I looked for a crystal with a maximum atomic spin moment of 3.48 μB, within 0.10 μB, among 10 crystals that contain palladium, working through them one at a time with PBE in FLEUR. From earlier calculations, the density of states near the Fermi level of each candidate is already known, as the table below shows.

| candidate | structure | DOS within 0.2 eV of the Fermi level (states/eV per atom) |
|---|---|---|
| Mn2Ag3Pd3 | I4mm | 0.3 |
| Mn2Fe2Ni3Pd | Pmmm | 1.1 |
| CoPdRu2 | P4/mmm | 1.4 |
| Co2PdPt | Cmmm | 1.2 |
| Fe3Pd2 | I4/mmm | 0.7 |
| Fe2PdPt | P4/mmm | 0.7 |
| Co3Pd2 | I4/mmm | 1.1 |
| NiPd | C2/m | 1.6 |
| Mn5Pd3Pt2 | P2/m | 0.4 |
| Zn2FePd | P4/mmm | 0.5 |

Earlier results for crystals that contain palladium show that those with a higher density of states near the Fermi level mostly have a smaller maximum atomic spin moment, and I used this to guide the choice. To begin with I took Mn2Ag3Pd3, which gave 4.04 μB. This was too high, which called for a higher density of states near the Fermi level. I chose Zn2FePd at 0.5 states/eV per atom, and the result was 2.42 μB. A straight line through the last two results puts the target at a density of states near the Fermi level of about 0.4 states/eV per atom. Of the crystals left, Mn5Pd3Pt2 comes nearest, at 0.4 states/eV per atom, and it gave 3.97 μB. No match turned up. Based on the rule behind the search and on what we have so far, the density of states near the Fermi level of the crystal we are after ought to lie between 0.4 states/eV per atom and 0.5 states/eV per atom. The untried candidates all fall outside that range, so the search stops here, with Mn5Pd3Pt2 at 3.97 μB as the closest result.